## Looking for a target mean nearest-neighbour distance among crystals that contain carbon

Goal: among 8 crystals that contain carbon, find one whose mean nearest-neighbour distance is 1.66 Å, allowing 0.01 Å either way. We run r2SCAN in VASP for one candidate at a time.

The table below gives the mean atomic mass of each candidate, which is known beforehand.

\begin{tabular}{lr}
\hline
candidate & mean atomic mass (u) \\
\hline
Zr2Mo2SiC3 (P6\_3mc) & 55 \\
CaC2 (rutile) & 21 \\
Al4SeCN2 (I-42m) & 28 \\
HfTa2W2C5 (C2/m) & 97 \\
TiNbC2 (P2/m) & 41 \\
NbVC (P4/nmm) & 52 \\
Al2AsCNO (R-3m) & 28 \\
InC (wurtzite) & 63 \\
\hline
\end{tabular}

Earlier results for crystals that contain carbon show that those with a higher mean atomic mass mostly have a larger mean nearest-neighbour distance. We use that to pick the next candidate. Starting with Zr2Mo2SiC3, we get 2.26 Å. To bring the value down, we choose a crystal with a lower mean atomic mass, namely CaC2 (21 u). The result is 1.66 Å. The result falls inside the tolerance, so this crystal is the one we were after.